We ask at which shear strain between [1-100] and [11-20] the band gap of SiC (P6_3mc) reaches 3.30 eV, within 0.02 eV, and answer this with G0W0@r2SCAN calculations in VASP. The crystal structures entering these calculations had been relaxed with HSE06 in a prior step. It should be kept in mind that the calculations were restricted to 0, +1.5, +3 and +4.5 %.

We begin at +1.5 %, where the calculation yields 3.19 eV. The value lies below the target. Since one run alone cannot show the direction, we try +4.5 % next and obtain 2.88 eV. The last two runs, joined by a straight line, point to roughly +0.4 %. At 0 %, the closest setting available, the value is 3.31 eV. The value falls within the tolerance, and the search stops here, having used three runs.